For Al5Ni2Cu2Ir (Cm), the biaxial strain in the (001) plane is varied until the in-plane stress comes within 0.500 GPa of -5.253 GPa. All runs use PET-OMat-S in UPET 0.3.1. Calculations can be run at -2, -1, +1 and +2 % and at no other settings.

The search starts at +2 %. The result there is 4.720 GPa. The value so far is too high. It is known that more stretching needs more tensile stress. The next setting is therefore -1 %. It gives -2.693 GPa. The next setting comes from a straight line through the last two runs, which gives about -2.0 %. The nearest available choice is -2 %. The run there gives -5.538 GPa. This is within tolerance. The search ends at -2 %, with -5.538 GPa, after three runs.